This search runs through 12 crystals that contain indium one at a time, calculating the lattice thermal conductivity at 300 K with r2SCAN in the unnamed plane-wave code, until one gives 16.4 W/(m K) within 2.0 W/(m K).

The candidates and their known mean atomic masses:

```
candidate,mean atomic mass (u)
In6SbP5 (P3m1),80.46
Ga2In4As3P3 (P3m1),76.37
In3SbAsP (P3m1),95.35
AlGa2In2As5 (I-4m2),77.07
InGaZnO4 (R3m),44.85
AlIn2SbP2 (P3m1),73.39
Al3InN4 (Pmm2),31.47
AlIn3As2P2 (R3m),72.90
AlIn4P5 (R3m),64.11
AlGa3InN5 (R3m),42.10
Ga2In5P7 (R3m),66.45
In4As3P (P-43m),89.38
```

Earlier results for crystals that contain indium show that those with a higher mean atomic mass mostly have a lower lattice thermal conductivity at 300 K. This guides the choice of candidates. For AlIn4P5, the first candidate, the lattice thermal conductivity at 300 K is 33.0 W/(m K). The result exceeds the target. Next comes In6SbP5, whose mean atomic mass is higher at 80.46 u. Result: 17.1 W/(m K). With this result inside the tolerance, the crystal is identified and the search is complete after two runs.